Calculations with PBE in VASP tell us at which share of Mo replaced by W the band gap of MoTeS (single layer) equals 1.019 eV within 0.002 eV. The available runs use 0, 33.3, 66.7 and 100 %, and nothing lies in between.

The first run, at 100 %, gives 1.230 eV. The search starts at the end of the available range, but the value there is too high. As a result, every remaining candidate lies on one side, and 66.7 % comes next. It yields 1.118 eV. A linear estimate from the last two runs puts the target near 37 %. We run the nearest available setting, 33.3 %, and obtain 1.025 eV. The value moves toward the target without reaching it. A run further on, at 0 %, returns 1.019 eV. This meets the target of 1.019 eV within the tolerance, after four runs in total.